Matching a set volume per atom across crystals of space group P6_422

The question is which of 14 crystals of space group P6_422 has a volume per atom of 7.84 Å³, within 0.70 Å³. The volume per atom is calculated for one candidate at a time with PET-OMat-S in UPET 0.3.1. The following table lists each candidate with its mean atomic mass.

```json
[
  {"candidate": "CO2", "mean atomic mass (u)": 15},
  {"candidate": "NbSi2", "mean atomic mass (u)": 50},
  {"candidate": "TaSi2", "mean atomic mass (u)": 79},
  {"candidate": "WSi2", "mean atomic mass (u)": 80},
  {"candidate": "GeO2", "mean atomic mass (u)": 35},
  {"candidate": "VSi2", "mean atomic mass (u)": 36},
  {"candidate": "CrC2", "mean atomic mass (u)": 25},
  {"candidate": "VSn2", "mean atomic mass (u)": 96},
  {"candidate": "ZnTe", "mean atomic mass (u)": 96},
  {"candidate": "SnO2", "mean atomic mass (u)": 50},
  {"candidate": "FePO4", "mean atomic mass (u)": 25},
  {"candidate": "HgTe", "mean atomic mass (u)": 164},
  {"candidate": "TiO2", "mean atomic mass (u)": 27},
  {"candidate": "SiO2", "mean atomic mass (u)": 20}
]
```

This search draws on earlier results for crystals of space group P6_422. In those, the volume per atom was mostly larger when the mean atomic mass was higher. The next candidate is chosen accordingly.

Candidate one is VSn2. The calculated value is 19.81 Å³. The value is too high. The search moves to a lower mean atomic mass. For CrC2, with 25 u, the result is 7.20 Å³. With this result the search is complete after two runs. This crystal is the answer.